Question: at which strain along [110] under uniaxial stress does the mean nearest-neighbour distance of WMoN (I4_1md) reach 2.1007 Å, within 0.0008 Å? We answer it with calculations using PBE in CP2K. The available settings are -2, -1, 0, +1 and +2 %. There are no runs at any other setting.

The first calculation, at -2 %, yields 2.1088 Å. We started at one end of the settings and landed too high. So the search continues on the only side left, with -1 %, giving 2.1054 Å.

A linear estimate from the last two runs gives about +0.4 %. The closest available setting is 0 %, and it gives 2.1011 Å. This lies within the tolerance of the target, and the search is done.